## Biaxial strain in the (0001) plane needed for a given band gap in GaIn3O6 (R3)

For GaIn3O6 (R3), the aim is to locate the biaxial strain in the (0001) plane at which the band gap equals 1.06 eV within 0.02 eV. The runs below were done with revTPSS in VASP 6.6.1. Atomic positions and cells were taken from a prior relaxation with PBE. Calculations for this entry are available only at 0, +1, +2 and +3 %.

Starting at 0 %, the calculation gives 1.16 eV. Too high at the extreme setting, so the next run moves inward. At +2 % the result is 0.93 eV. By a linear estimate from the last two runs, the target should lie near +0.9 %. Using the closest available setting, +1 %, gives 1.05 eV. The result lies within the allowed deviation from the target, so the search ends after three runs.